### Finding the biaxial strain in its plane that gives Hf2SnSe3S3 (single layer) the wanted mean nearest-neighbour distance

At which biaxial strain in its plane does the mean nearest-neighbour distance of Hf2SnSe3S3 (single layer) reach 2.5881 Å, within 0.0030 Å? We answer this with calculations using PBE in VASP. Only the settings -3, -1.5, 0, +1.5 and +3 % can be used for the runs, so we have to pick from this list.

Our first run is at 0 %. It gives 2.6023 Å. Our result is too high, so we need to move the setting. We know that stretching a crystal usually moves its atoms apart. That points us to −3 %, which gives 2.5769 Å. Following a straight line through the last two runs, the target should be at about −1.7 %. So we try −1.5 %, the nearest available setting, and get 2.5896 Å. We have hit the target of 2.5881 Å closely enough, so no more runs are needed. In total the search took three runs.